Among 12 films with (110) faces that contain oxygen, we look for one with an electron affinity of 1.740 eV, to within 0.100 eV. Candidates are calculated one after another with PBEsol in the unnamed code.

Table: band gap for each candidate, taken from earlier calculations.

| candidate | crystal structure | film | band gap (eV) |
|---|---|---|---|
| ZrO2(110) | P2_1/c | 7.3 Å | 3.779 |
| ZnMoO4(110) | P2/c | 10.8 Å | 2.305 |
| In2Ge2O7(110) | C2/m | 5.2 Å | 1.712 |
| Y2Si2O7(110) | C2/m | 5.4 Å | 3.758 |
| YPO4(110) | I4_1/amd | 12.2 Å | 4.938 |
| BeO(110) | P4_2/mnm | 14.7 Å | 5.494 |
| ScTaO4(110) | P2/c | 3.7 Å | 3.647 |
| HfSiO4(110) | I4_1/amd | 9.3 Å | 4.480 |
| Mg2V2O7(110) | C2/m | 15.1 Å | 2.612 |
| SnSiO4(110) | C222_1 | 15.3 Å | 2.594 |
| Ca2Ge3O8(110) | C2/m | 10.3 Å | 3.034 |
| GaPO4(110) | C222_1 | 5.0 Å | 4.455 |

Among films with (110) faces that contain oxygen, a larger band gap mostly goes with a smaller electron affinity, as earlier results show. The search uses this to pick candidates. We start with ZrO2(110) and obtain 2.278 eV. The value exceeds the target. A crystal with a larger band gap is next, GaPO4(110) with 4.455 eV, and it gives 3.905 eV. The step to GaPO4(110) went the wrong way, contrary to the rule of thumb. The band gap is only part of the picture. To lower the result, the next crystal has a larger band gap: BeO(110), 5.494 eV, giving 1.689 eV. This crystal is the one sought, and the search ends.